Matching a required effective hole mass within crystals of four elements

This section searches 15 crystals of four elements for an effective hole mass of 0.430 mₑ, with a tolerance of 0.070 mₑ. Each candidate is calculated in turn with PW91 using GPAW 26.7.0. The geometries had been optimized with PBEsol prior to the calculations reported here.

For each candidate, the minimum direct gap is known from earlier calculations and is given below.

| candidate | structure | minimum direct gap (eV) |
|---|---|---|
| NaMgHBr2 | P2/m | 4.01 |
| Mg3Zn5SeS7 | P3m1 | 1.78 |
| Li2NbVO6 | R3 | 2.92 |
| Cd3PbTe2Se2 | Cm | 1.26 |
| SrLaInO4 | I4mm | 3.74 |
| AlGaIn2O6 | P-6m2 | 2.19 |
| Li2TaPO6 | R3 | 3.91 |
| Mg3PbTe2Se2 | Cm | 2.13 |
| CaZnCd2O4 | Amm2 | 0.61 |
| ScAl2BiO6 | R32 | 2.53 |
| MgTeH2O5 | C2/c | 2.52 |
| NaMgHI2 | P2/m | 3.16 |
| LaYAl2O6 | R32 | 4.64 |
| HfSnSe2S2 | C2 | 1.12 |
| Mg4ZnCdAs4 | Pm | 0.55 |

For crystals of four elements, earlier results indicate that the minimum direct gap and the effective hole mass mostly rise together: a larger minimum direct gap tends to accompany a larger effective hole mass. The choice of candidates follows this.

Starting with SrLaInO4, the effective hole mass is found to be 0.726 mₑ.

The result lies above the target. The search therefore moves to Li2NbVO6, whose minimum direct gap is smaller at 2.92 eV, and obtains 1.944 mₑ.

Against the rule of thumb, the result for Li2NbVO6 lies further from the target. The minimum direct gap alone does not determine the outcome, so the search proceeds. To bring the value down, the next candidate is Mg4ZnCdAs4, with a smaller minimum direct gap of 0.55 eV. Its result is 0.329 mₑ.

A linear estimate from the last two results puts the target near a minimum direct gap of 0.70 eV. The nearest remaining candidate is CaZnCd2O4 (0.61 eV), which yields 0.462 mₑ.

This is the crystal that was looked for, and the search ends.